Which of 13 crystals of four elements has a longitudinal speed of sound of 4.446 km/s, within 0.080 km/s? The longitudinal speed of sound is calculated with GFN1-xTB in tblite, one candidate at a time.

Candidates with their known mean atomic mass:

| candidate | structure | mean atomic mass (u) |
|---|---|---|
| Al3BAs2P2 | P3m1 | 37.9 |
| Ga4SbAs2P | Cm | 72.7 |
| Si3Ge3SnC | R3m | 54.1 |
| Al5GaAs4P2 | Cm | 47.2 |
| Al5GaAsP5 | Pmm2 | 36.2 |
| Al2Ga2BP5 | R3m | 35.9 |
| Al5InAs3P3 | Cm | 47.3 |
| Ga3SbAs2P2 | Cm | 67.8 |
| AlIn4AsP4 | Imm2 | 68.5 |
| AlGaInAs3 | P1 | 72.7 |
| Al6As3P2N | P31m | 38.6 |
| AlGaIn6P8 | Pm | 64.6 |
| Si4Ge5Sn2C | Cm | 60.4 |

Among crystals of four elements, a higher mean atomic mass has mostly gone with a lower longitudinal speed of sound in earlier results, and the choice follows this.

The first run, for Al5GaAs4P2, gives 5.511 km/s. To come down, the search turns to a higher mean atomic mass: AlGaIn6P8 (mean atomic mass 64.6 u) yields 4.984 km/s. Above the target, so a higher mean atomic mass is needed: Ga4SbAs2P, at 72.7 u, gives 4.484 km/s. The result meets 4.446 km/s within the tolerance, and this crystal is the one looked for.